### Density of states near the Fermi level across crystals of space group Cmmm that contain gallium and the search for a target value

Which of these 9 crystals of space group Cmmm that contain gallium has a density of states near the Fermi level of 0.415 states/eV per atom, within 0.010 states/eV per atom? To find out, I calculate the density of states near the Fermi level for one candidate at a time with PBEsol in GPAW. These values were computed on structures that had already been relaxed with PBE. The table below gives the known mean atomic mass of each candidate.

```
candidate  mean atomic mass (u)
LuGa2Pd                  105.21
Ga4As3N                   64.71
Ga3Pt5                   148.07
Ga3Ni5                    62.83
Ga3Ru5                    89.31
Mn2AlGa2                  55.26
GaIn7                    109.18
Ti2AlGa                   48.11
Ta2AlGa                  114.65
```

The choice was guided by earlier results for crystals of space group Cmmm that contain gallium, where those with a higher mean atomic mass mostly had a lower density of states near the Fermi level. The first calculation, for Ti2AlGa, gave 0.863 states/eV per atom. Since the result is above the target, I moved to a higher mean atomic mass and took Ta2AlGa (114.65 u), which gave 0.408 states/eV per atom. That matches the target of 0.415 states/eV per atom within the tolerance, so this is the crystal I was looking for. It took two runs to find it.